We want to find the share of P replaced by As at which Al3GaB2P6 (Cm) attains a formation energy of -0.21 eV/atom, to within 0.01 eV/atom. This is done with a series of calculations using PET-OMat-S in UPET. In answering it, we can draw only on calculations at 0, 16.7, 66.7, 83.3 and 100 %, the settings at which runs are possible.

The search opens with a run at 83.3 %, and the result is -0.16 eV/atom. The result is too high, but a single run leaves the direction open. A second calculation at 100 % gives -0.15 eV/atom. Turning back to the other side follows from the last step having gone the wrong way. At 66.7 % the result is -0.21 eV/atom. Since this is within the tolerance, no further runs are needed, and the search ends after three runs.

The table below lists all of the runs described above, in the order in which they were made.

| share replaced (%) | formation energy (eV/atom) |
|---|---|
| 83.3 | -0.16 |
| 100 | -0.15 |
| 66.7 | -0.21 |